### Search over pressure for a set minimum direct gap of Li2Te (antifluorite)

Question: at which pressure does the minimum direct gap of Li2Te (antifluorite) reach 3.19 eV, within 0.01 eV? Calculations with PBEsol in Quantum ESPRESSO are used to find out. Calculations are limited to 0, 0.5, 1 and 1.5 GPa.

The first setting tried is 0 GPa, which gives 3.16 eV. First run used the outermost setting, and the value was too low. That leaves settings on one side only. Next: 1 GPa, which gives 3.29 eV.

The runs at 0 GPa and 1 GPa bracket the target. A run at 0.5 GPa in between gives 3.23 eV. Result: no setting found. The target, 3.19 eV, lies between what 0 GPa and 0.5 GPa give. These two are neighbours and both fall outside the tolerance. Of the two, 0 GPa is closer, at 3.16 eV. A linear estimate places the target near 0.21 GPa.

All runs described above are listed below in the order they were made.

```
pressure (GPa),minimum direct gap (eV)
0,3.16
1,3.29
0.5,3.23
```